Transverse speed of sound among crystals of space group R-3m

We look for a crystal with a transverse speed of sound of 3.2 km/s, allowing 0.1 km/s. There are 8 candidates, all crystals of space group R-3m. The calculations use vdW-DF-cx in SIESTA 5.4.2, one candidate at a time. Earlier calculations provide the volume per atom. The table shows it for each candidate.

```
candidate  volume per atom (Å³)
CaZnTe2                   27.81
HgPbTe2                   30.78
Sn2SeS                    26.08
CuScO2                    12.71
Pb2SeS                    27.93
Ba2CuO2F                  21.51
K5ICl4                    33.67
ScInN2                    12.10
```

Among crystals of space group R-3m, earlier results link volume per atom and transverse speed of sound. A larger volume per atom mostly means a lower transverse speed of sound. We pick candidates on that basis.

1. We begin with K5ICl4 and get 2.0 km/s.
2. This is too low, so we need a smaller volume per atom. Ba2CuO2F has 21.51 Å³. Its result is 1.6 km/s.
3. This is further from the target, not closer. So the volume per atom is not the only factor. We go on with the search after Ba2CuO2F. Since the value is below the target, the search moves to a crystal with a smaller volume per atom, namely ScInN2 (12.10 Å³), which gives 4.1 km/s.
4. This is too high, so we need a larger volume per atom. CuScO2 has 12.71 Å³. Its result is 3.2 km/s.

So this is the crystal we wanted. It meets 3.2 km/s.